Finding a crystal with the wanted minimum optical phonon frequency among crystals that contain aluminium

Which of these 11 crystals that contain aluminium has a minimum optical phonon frequency of 59 cm⁻¹, within 6 cm⁻¹? I calculated the minimum optical phonon frequency with PBEsol in VASP 6.6.1, one candidate at a time. The table below gives the bulk modulus of each candidate, taken from earlier calculations.

| candidate | structure | bulk modulus (GPa) |
|---|---|---|
| AlBAsN | Pmm2 | 141.31 |
| AlRh2Mo | P4/mmm | 252.73 |
| TaAlCoIr | P4mm | 243.16 |
| Al2GaAsP2 | I-4m2 | 80.89 |
| CaAlSbO | P6_3mc | 56.63 |
| MgAlSe2I | P2/m | 33.92 |
| Al5SbAs4 | I-4m2 | 67.83 |
| TiAl2 | Cmcm | 109.58 |
| Al2In2BiAs3 | Amm2 | 55.18 |
| Li2AlRu | F-43m | 90.34 |
| TiAlCu | I4mm | 132.79 |

The choice follows a trend seen earlier among crystals that contain aluminium, where a higher bulk modulus mostly goes with a higher minimum optical phonon frequency.

1. I began with Al2In2BiAs3 and got 22 cm⁻¹.
2. Since the result is below the target, I picked Li2AlRu, with a higher bulk modulus of 90.34 GPa. Its result is 256 cm⁻¹.
3. The linear estimate from the last two points gives a bulk modulus of about 60.74 GPa. Of the remaining crystals, CaAlSbO comes closest at 56.63 GPa, with 56 cm⁻¹.

This is the crystal I was looking for, so the search ends here.